**Matching a required formation energy within crystals that contain cadmium**

Among 12 crystals that contain cadmium, one with a formation energy of −0.404 eV/atom (tolerance 0.040 eV/atom) is sought. The formation energy is calculated candidate by candidate using LDA in CP2K.

The volume per atom of each candidate, known from earlier calculations, is listed below.

| candidate | structure | volume per atom (Å³) |
|---|---|---|
| CaCd2BiAs | P3m1 | 25.71 |
| Mg5ZnCdSe7 | Imm2 | 20.14 |
| AlInCdO4 | R3m | 12.00 |
| Cd4TeSeS2 | Pmm2 | 27.26 |
| Cd5Te4S | R3m | 31.61 |
| Cd3SeS2 | I-4m2 | 25.41 |
| Cd6Te2Se3S | C2/m | 23.16 |
| Mg2Cd | antifluorite | 24.32 |
| Zn3Cd2S5 | R3m | 20.84 |
| In2CdS4 | spinel | 22.44 |
| CdZnS2 | P-4m2 | 21.39 |
| CdSnAs2 | R3m | 27.42 |

For crystals that contain cadmium, previous results suggest that the formation energy is mostly higher when the volume per atom is larger, and the candidates are chosen with this in mind. First, Mg2Cd is calculated: −0.001 eV/atom. Since this lies above the target, the next candidate is Mg5ZnCdSe7, with a smaller volume per atom of 20.14 Å³. It gives −0.979 eV/atom. The last two results, joined by a straight line, reach the target at a volume per atom of approximately 22.60 Å³. The next candidate is therefore In2CdS4 (22.44 Å³), giving −0.732 eV/atom. As the result is too low, the search moves to a larger volume per atom, choosing Cd6Te2Se3S (23.16 Å³). This gives −0.386 eV/atom. This crystal is therefore the one that was looked for, and no further candidates need checking.